## Finding a crystal with a given electron affinity among films that contain oxygen

Which of 11 films that contain oxygen has an electron affinity of 4.458 eV, within 0.080 eV? Calculations in SIESTA with PBE+U answer this, one candidate after another. The crystal structures had been relaxed beforehand with a different method, PBE. The band gap of every candidate is known from earlier calculations. It is shown below.

```
candidate       crystal structure    film  band gap (eV)
SrTiO3(100)                I4/mcm   8.3 Å            2.7
V2Mn2O7(110)                 C2/m   5.1 Å            2.2
Li2VO3(010)                    Cc   8.5 Å            1.2
ZrTiO4(100)                Pmn2_1   3.9 Å            4.3
Sr2HfTiO6(100)               I4/m   5.7 Å            3.8
MgTiO3(100)                  C2/m   6.3 Å            4.1
Mg2Ti3O8(100)                C2/m  14.6 Å            3.0
TiZnO3(010)                Pna2_1   7.6 Å            3.2
TiGe2O6(001)                   C2   5.9 Å            2.9
MgCoO2(100)                Pmn2_1   9.8 Å            1.4
NaCuO2(100)                  C2/m   5.7 Å            0.8
```

We use a rule from earlier results for films that contain oxygen. In these crystals, the electron affinity mostly falls as the band gap rises. So a larger band gap points to a smaller electron affinity.

NaCuO2(100) is the first candidate. It gives an electron affinity of 5.059 eV.

The value is too high. We therefore choose a crystal with a larger band gap. That crystal is MgCoO2(100), with 1.4 eV. It gives 3.110 eV.

A linear estimate suggests a band gap of about 1.0 eV. No remaining candidate is closer to this than Li2VO3(010), at 1.2 eV. The calculation gives 3.876 eV.

The guiding rule and the results so far point to a band gap between 0.8 eV and 1.2 eV. Among the untried candidates, none falls in this interval. The search therefore ends here. Of all the results, Li2VO3(010)'s value of 3.876 eV came closest.